Finding the pressure that gives WSnO5 (I4mm) the lattice parameter a I want

Which pressure brings the lattice parameter a of WSnO5 (I4mm) to 5.290 Å, within 0.001 Å, can be answered with PBEsol calculations in Quantum ESPRESSO 7.5, and that is what was done here. We can run the calculation at 0, 1.5, 3 and 6 GPa and at no other setting.

The search begins at 6 GPa, which gives 5.274 Å. Because pressure usually shortens the lattice parameters, a result that is too low points toward 1.5 GPa. Running that setting gives 5.290 Å. The result is within the tolerance, which ends the search after two runs.